# The volume per atom of Ga2BP3 (Cmc2_1) as a function of strain along [010] under uniaxial stress

The target is a volume per atom of 17.059 Å³ for Ga2BP3 (Cmc2_1), within 0.020 Å³. We calculate with MS0 in VASP to locate the strain along [010] under uniaxial stress that gives it. Runs are available at -1.5, -0.75, 0, +0.75 and +1.5 % and at no other setting.

We start at 0 % and obtain 16.888 Å³. With the value too low, the study turns to the side that the physics favours, because stretching a crystal usually gives it more volume. It runs +1.5 % and obtains 17.068 Å³. The result lies within the tolerance, which ends the search after two runs.